A hunt through crystals that contain silicon for a target estimated Vickers hardness

Here the goal is an estimated Vickers hardness of 5.92 GPa, to within 0.90 GPa, and the candidates are 8 crystals that contain silicon. Using PBE in GPAW 26.7.0, we calculate them one at a time. Earlier calculations already give the bulk modulus of each candidate, as listed below.

```
candidate    structure  bulk modulus (GPa)
Si4GeC3          P-43m                 153
SiC             P6_3mc                 214
Si3Ge            P-4m2                  82
SiC               P3m1                 214
Si6SnC             R3m                  92
SiSn       zinc blende                  56
SiGe3Sn2            Cm                  53
Si7Ge            P-4m2                  85
```

For crystals that contain silicon, earlier results show that bulk modulus and estimated Vickers hardness tend to rise together: a higher bulk modulus mostly means a higher estimated Vickers hardness. We use this to pick the next candidate.

We start with SiC (P6_3mc), which comes out at 27.79 GPa.

The result is above the target, so we turn to a crystal with a lower bulk modulus, namely SiSn (56 GPa), which gives 5.65 GPa.

With this result, the search is over: this is the crystal we wanted, found after two runs.